At which share of Ge replaced by Sn does the density of Ge (diamond) come to 5.36 g/cm³? The tolerance is 0.01 g/cm³. To answer this, I ran PBE calculations in VASP 6.6.1. The set of possible settings is 0, 25, 62.5, 75 and 100 %, and no others can be run.

The first calculation is at 62.5 %. The result is 5.32 g/cm³. The first result is too low. It is not yet clear which way to go. To find out, a run at 100 % follows. It gives 5.36 g/cm³. This result is within the tolerance of the target. The search ends here.